This section searches 12 crystals of space group I-4 for a shear modulus of 12.3 GPa, within 0.9 GPa. Each candidate is calculated in turn with PBE in CP2K. The following table gives the formation energy of each candidate. The values come from earlier calculations.

| candidate | formation energy (eV/atom) |
|---|---|
| ZnHgSiTe4 | −0.20 |
| GaInCdSe4 | −0.62 |
| AlAsO4 | −1.85 |
| SiGeO4 | −2.09 |
| YNbGe2O8 | −2.26 |
| ZnHgSiSe4 | −0.45 |
| ZnHgSiS4 | −0.59 |
| SiGeS4 | −0.48 |
| GaPO4 | −2.06 |
| Ca2WSeO8 | −2.11 |
| AuPS4 | −0.03 |
| GaInHgTe4 | −0.42 |

Within crystals of space group I-4, the shear modulus is mostly lower where the formation energy is higher. This rule from earlier results directs the search.

The first run is for Ca2WSeO8. It gives 34.8 GPa. The value is above the target. The next candidate should have a higher formation energy. GaInCdSe4 has −0.62 eV/atom, and it gives 17.0 GPa. The last two results define a straight line. It reaches the target at a formation energy of about −0.23 eV/atom. ZnHgSiTe4 is nearest among those left, at −0.20 eV/atom, and it gives 14.6 GPa. This result is too high. A crystal with a higher formation energy is therefore next. This is AuPS4, with a formation energy of −0.03 eV/atom. It gives 12.6 GPa. This value is close enough to the target. No further crystal is checked.